Search among films with (010) faces for a given minimum direct gap

The task is to find, among 13 films with (010) faces, one with a minimum direct gap of 0.43 eV within 0.10 eV. Candidates are calculated one by one with PBEsol in the unnamed plane-wave code. Earlier calculations give the mean nearest-neighbour distance of each candidate:

| candidate | crystal structure | film | mean nearest-neighbour distance (Å) |
|---|---|---|---|
| PbSO3(010) | P2_1/m | 10.6 Å | 1.73 |
| YS2(010) | C2/m | 4.3 Å | 2.42 |
| Al3InAs4(010) | Cm | 4.1 Å | 2.43 |
| ScTaO4(010) | P2/c | 17.0 Å | 1.94 |
| NbGaO4(010) | P2/c | 11.1 Å | 1.89 |
| Al2In2PN3(010) | Cm | 5.3 Å | 1.97 |
| GaIn4Sb3As2(010) | Cm | 6.7 Å | 2.64 |
| AgSbSe(010) | Pnma | 6.4 Å | 2.54 |
| Ge4Sn2Te3Se3(010) | Cm | 18.8 Å | 2.70 |
| Mg2TaN3(010) | C2/m | 13.9 Å | 2.08 |
| ScInN2(010) | Cm | 8.9 Å | 2.07 |
| Mg4ZnO5(010) | Immm | 6.3 Å | 2.10 |
| AlGaIn3P5(010) | Cm | 6.0 Å | 2.41 |

The search is guided by a trend seen in earlier results for films with (010) faces: where the mean nearest-neighbour distance is larger, the minimum direct gap is mostly smaller.

1. First comes PbSO3(010). Its minimum direct gap is 3.06 eV.
2. To lower the result, a crystal with a larger mean nearest-neighbour distance is taken: AlGaIn3P5(010) (2.41 Å). Its result is 0.74 eV.
3. A straight line through the last two results puts the target at a mean nearest-neighbour distance of about 2.50 Å. Of the crystals left, AgSbSe(010) comes nearest (2.54 Å) and gives 0.68 eV.
4. The value is too high. With a larger mean nearest-neighbour distance of 2.64 Å, GaIn4Sb3As2(010) is next and gives 0.46 eV.

Its result meets the target of 0.43 eV within the tolerance, and the search among the crystals ends.